Among 12 crystals of two elements, we want one whose mean nearest-neighbour distance is 2.97 Å, within 0.03 Å. The mean nearest-neighbour distance is calculated for each candidate in turn, with AFQMC in the unnamed code with VASP 6.6.1.

For reference, the known values of mean atomic mass are:

```
candidate,structure,mean atomic mass (u)
MgO,CsCl type,20.2
Li2O,antifluorite,10.0
CaF2,fluorite,26.0
SiGe,zinc blende,50.4
ZnTe,zinc blende,96.5
CaO,rock salt,28.0
BeSe,zinc blende,44.0
BN,zinc blende,12.4
SnC,zinc blende,65.4
BeS,zinc blende,20.5
CdSe,zinc blende,95.7
PbS,rock salt,119.6
```

Among crystals of two elements, those with a higher mean atomic mass mostly have a larger mean nearest-neighbour distance as well, judging by earlier results. That shapes which candidate we try.

We start with BN. Its mean nearest-neighbour distance is 1.56 Å. Too low. Next is PbS, whose mean atomic mass is higher at 119.6 u, and it gives 2.96 Å. The search is done, since this crystal is the match. Total: two runs.